At which biaxial strain in the (0001) plane does the strain normal to the plane of Ag2Au5 (R-3m) equal 0.6 %, within 0.1 %? PBE calculations in SIESTA 5.4.2 are used to answer this. Runs are available at -1.5, -0.75, +0.75 and +1.5 % and at no intermediate or further settings.

At −1.5 %, the first calculation gives 1.3 %.

Because a crystal that is stretched in a plane usually gets thinner across it, a value that is too high indicates which side to search. The next setting was +0.75 %, and the result was −0.7 %.

Drawing a straight line through the last two points puts the target near −0.71 %. The run at −0.75 %, the nearest available setting, gives 0.7 %.

The result is within the tolerance, which ends the search. In total, three runs were needed.